The task is to find the pressure at which V3Si (Pm-3n) has a volume per atom of 12.066 Å³, within 0.030 Å³. For this, calculations are made with PBEsol in the unnamed code. It should be kept in mind that runs are possible at 0, 3, 6, 9 and 12 GPa and at no other settings.

To begin with, a calculation is made at 12 GPa. It gives 11.925 Å³.

So far the result is too low. It is known that pressure lowers the volume per atom. Accordingly, 9 GPa is tried next, and 12.070 Å³ is obtained.

The result is close enough to the target, 12.066 Å³, and no further runs are needed. In total, two runs were made.